For CaAgP (P-62m), I look for the share of P replaced by As at which the density comes to 5.2 g/cm³, within 0.1 g/cm³, using r2SCAN in VASP. I can run the calculations at 0, 33.3, 66.7 and 100 % and at no other settings.

The first run, at 100 %, gives 5.8 g/cm³. The first run was made at an extreme of the available settings, and the value obtained was too high. Only the settings on one side therefore remain, and 33.3 % is taken next. It gives 5.2 g/cm³. This lies within the tolerance, so I stop the search.